Here we search for the thickness of a film with (110) faces that brings the band gap of MgTe (rock salt) to 1.476 eV within 0.060 eV, using PBEsol in GPAW. Keep in mind that the structures were not relaxed with the same method: the relaxation was done with r2SCAN. Keep in mind that runs are possible only at 4.2, 8.4, 12.5 and 16.7 Å.

Our first calculation is at 8.4 Å. It gives 0.879 eV. Since the result is too low and one run gives no direction, we add a run at 12.5 Å. It gives 0.507 eV. That moved us away from the target. The next run is at 4.2 Å, on the other side, and gives 1.498 eV. Since this lies within the tolerance, we stop here.